Among 10 crystals of space group P3m1 that contain nitrogen, we searched for one with a band gap of 1.07 eV to within 0.10 eV. Each candidate was calculated in turn with r2SCAN+rVV10 as implemented in VASP. The geometries come from an earlier relaxation with r2SCAN. The candidates and their known mean atomic mass are listed below.

```
candidate  mean atomic mass (u)
TiNb2CN2                     46
Ga4AsN3                      49
GaIn3N4                      59
ScInN2                       47
Ta2VWN4                      82
ZnSiN2                       30
HfNb2CN2                     67
VCrWN3                       55
Al3Ga5N8                     34
ScAl3N4                      23
```

For crystals of space group P3m1 that contain nitrogen, earlier results indicate that the band gap is mostly smaller where the mean atomic mass is higher. The choice of candidates follows this trend. The first candidate was Ta2VWN4, with a band gap of 0.00 eV. Since the value was below the target, we chose a crystal with a lower mean atomic mass. The choice was HfNb2CN2, at 67 u, which gave 0.00 eV. The last result fell short of the target. We therefore moved to a lower mean atomic mass and calculated VCrWN3 (55 u), obtaining 0.00 eV. To raise the result, the next candidate needed a lower mean atomic mass. TiNb2CN2, with 46 u, gave 0.00 eV. With the result below the target, we turned to ZnSiN2, whose mean atomic mass of 30 u is lower. It yielded 1.15 eV. It is therefore the crystal that was looked for. The search required five runs.